Tuning the band gap of AgCl (rock salt) by biaxial strain in the (111) plane

The target is a band gap of 1.81 eV for AgCl (rock salt), with a tolerance of 0.01 eV. The setting varied is biaxial strain in the (111) plane, and each point is calculated with GFN1-xTB in tblite 0.8.0. Runs are restricted to -3, -2, -1 and 0 %, with no intermediate settings possible.

The first run, at 0 %, gives 1.88 eV. Too high a value from the first run, made at the outermost setting, leaves one side to search. Running -1 % next yields 1.84 eV.

The last two runs, joined by a straight line, point to about -1.8 %. At -2 %, the nearest setting available, the result is 1.81 eV. That matches the target of 1.81 eV within the tolerance, and the search stops here.